**Tuning the lattice parameter c of In2Cu3Bi (Amm2) by pressure**

At which pressure does the lattice parameter c of In2Cu3Bi (Amm2) equal 12.5533 Å, within 0.0400 Å? PET-MAD-S 1.6 calculations in UPET 0.3.1 are used to answer this. Runs are available at 0, 2.5, 5 and 10 GPa and at no intermediate or further settings.

Starting at 0 GPa, the calculated value is 13.0054 Å. So far the result is too high. From physics, pressure usually shortens the lattice parameters. Accordingly, 5 GPa was run next, and it gave 12.5529 Å. The result is within the tolerance, which ends the search. In total, two runs were needed.